Which of 11 crystals of space group I4/mmm that contain niobium has a transverse speed of sound of 2.052 km/s, within 0.070 km/s? We calculate transverse speed of sound for one candidate at a time, at the PBEsol level with VASP 6.6.1. Earlier calculations give the volume per atom of each candidate, as listed below.

| candidate | volume per atom (Å³) |
|---|---|
| NbW4 | 16.0 |
| Nb3CN2 | 10.7 |
| Nb2Mo3 | 16.1 |
| Hf2Nb2PC2N | 12.7 |
| NbW2 | 16.2 |
| TaNb2 | 17.5 |
| NbNi2Si2 | 12.7 |
| NbP2 | 14.0 |
| HfNb2CN2 | 11.0 |
| TiNb2N3 | 10.1 |
| Ba2NbO4 | 15.7 |

The choice of candidates relies on a trend from earlier results for crystals of space group I4/mmm that contain niobium: a larger volume per atom mostly goes with a lower transverse speed of sound. We begin with Ba2NbO4, obtaining 2.887 km/s. A larger volume per atom is needed, and NbW2 (16.2 Å³) is calculated next, returning 2.797 km/s. Next is TaNb2, whose volume per atom of 17.5 Å³ is larger. Its result is 2.041 km/s. With this, the crystal sought is found after three runs.